## Biaxial strain in the (0001) plane as a control on the density of MgZn2Cd3Te6 (P3m1)

We want the density of MgZn2Cd3Te6 (P3m1) at 5.474 g/cm³, within 0.010 g/cm³. Calculations with PBEsol in VASP 6.6.1 tell us which biaxial strain in the (0001) plane achieves this. Here the calculation accepts only a few settings, namely -2, -1, 0, +1 and +2 %.

At 0 %, our first run yields 5.443 g/cm³. The last value is too low, and stretching a crystal usually lowers its density. So we step to −1 %, where the calculation returns 5.513 g/cm³. We find no setting within the tolerance. The results for −1 % and 0 % enclose the target, 5.474 g/cm³, and 0 % lies closest at 5.443 g/cm³. Drawing a straight line between the two, we estimate the target at about −0.4 %.